There are 11 films that contain oxygen to choose from. The aim is an electron affinity of 5.49 eV, within 0.10 eV. Candidates are calculated one after the other with LDA in CP2K. The structures used here were not relaxed with the same method. Their relaxation had been done with PBE. We already have the band gap of each candidate from earlier calculations. The values are as follows.

```
candidate,crystal structure,film,band gap (eV)
TiZnO3(0001),R-3,18.8 Å,3.02
CO2(100),P4_12_12,4.1 Å,4.69
Ga2O3(100),C2/m,6.1 Å,1.87
MgTi2O5(001),Cmcm,10.1 Å,2.04
SnSiO4(110),I4_1/amd,9.3 Å,1.51
Y2SeO2(11-20),P-3m1,7.7 Å,1.93
PbSeO3(001),P2_1/m,6.4 Å,3.57
AlInO3(11-20),R3c,10.4 Å,1.60
MgTiO3(001),C2/m,11.8 Å,2.28
ZnO(10-10),wurtzite,14.2 Å,0.81
La2SO6(001),C2/c,16.1 Å,4.05
```

Among films that contain oxygen, a larger band gap mostly goes with a smaller electron affinity. Earlier results show this. We use it to choose the next candidate. The first crystal tried is La2SO6(001). The result is 1.08 eV. The result is too low. The search moves to a smaller band gap. The next candidate is ZnO(10-10), at 0.81 eV. It yields 5.44 eV. The result lies within the tolerance. So this is the crystal sought.